# Ge (diamond): setting the Poisson's ratio by adjusting the biaxial strain in the (110) plane

You wanted to know what biaxial strain in the (110) plane brings the Poisson's ratio of Ge (diamond) to 0.2249, give or take 0.0020. I ran PBEsol calculations in Quantum ESPRESSO to find out. We can run at -3, -2, -1 and 0 %, but not at anything in between or beyond those.

To begin with I did a run at 0 % and got 0.2135.

The opening run took the setting at one limit of the range and fell short. Every remaining candidate therefore lay on one side, and −1 % came next, giving 0.2254.

That falls within the tolerance, so no further runs were needed.

Interpolating between the runs, exactly 0.2249 would be reached at about −0.96 %.